Among 10 crystals of space group Pnnm, I searched for one with a minimum direct gap of 0.979 eV, within 0.070 eV. The calculations used G0W0@PBEsol in VASP, one candidate per run. The structures were not relaxed with the method used here. That step was done with PBEsol.

Each candidate's mean atomic mass is already available. I list them below.

```
candidate  mean atomic mass (u)
SiC                       20.05
InS                       73.44
RuP2                      54.34
FeAs2                     68.56
FeSe2                     71.26
CaCl2                     36.99
OsSe2                    116.06
OsP2                      84.06
RuSe2                     86.34
FeP2                      39.26
```

I went by a trend seen in earlier results for crystals of space group Pnnm. Those with a higher mean atomic mass mostly have a smaller minimum direct gap.

I started with SiC, which gives 2.496 eV. That is too high. So the next candidate has a higher mean atomic mass: FeP2, at 39.26 u. It gives 0.934 eV. That matches the target of 0.979 eV. The search ends with this crystal, after two runs.